**Screening crystals of space group P422 for a target maximum zone-centre phonon frequency without LO shift**

Task: among 10 crystals of space group P422, find one with a maximum zone-centre phonon frequency without LO shift of 392.6 cm⁻¹ ± 9.0 cm⁻¹. Each candidate is calculated separately with PBEsol in VASP 6.6.1. Table: mean nearest-neighbour distance of each candidate, from earlier calculations.

| candidate | mean nearest-neighbour distance (Å) |
|---|---|
| TaNbTe8 | 2.866 |
| WGeTe8 | 2.837 |
| ZrHfTi2Se8 | 2.514 |
| ZrHfTi2S8 | 2.376 |
| TiWTe8 | 2.816 |
| ZrWTe8 | 2.840 |
| WSnTe8 | 2.853 |
| TaNbSe8 | 2.562 |
| HfWTe8 | 2.836 |
| ZrHfTi2O8 | 1.917 |

The mean nearest-neighbour distance serves as a guide here, since earlier results for crystals of space group P422 show that a larger mean nearest-neighbour distance mostly comes with a lower maximum zone-centre phonon frequency without LO shift.

1. Starting with TiWTe8, the maximum zone-centre phonon frequency without LO shift comes out at 241.8 cm⁻¹.
2. Since that is too low, TaNbSe8, with a smaller mean nearest-neighbour distance of 2.562 Å, is next. Result: 263.6 cm⁻¹.
3. The value falls short of the target, so the next candidate has a smaller mean nearest-neighbour distance. ZrHfTi2S8, at 2.376 Å, gives 391.8 cm⁻¹.

This is the crystal that was looked for. Total: three runs.